Pressure as a control on the density of LiZnAs (half-Heusler)

Calculations with PBEsol+D3 in SIESTA are used to determine the pressure at which LiZnAs (half-Heusler) has a density of 5.63 g/cm³, to within 0.04 g/cm³. It should be kept in mind that the calculations were restricted to 0, 4, 8, 12 and 16 GPa.

A first calculation at 0 GPa gives a value of 4.95 g/cm³.
The current value is too low, and the physics offers a clear guide here: pressure raises the density. Following this, the search turns to 8 GPa, where the value is 5.43 g/cm³.
The last two runs, joined by a straight line, point to roughly 11.3 GPa. At 12 GPa, the closest setting available, the value is 5.63 g/cm³.
That result is close enough to the target, so no further runs are needed. In total the search took three runs.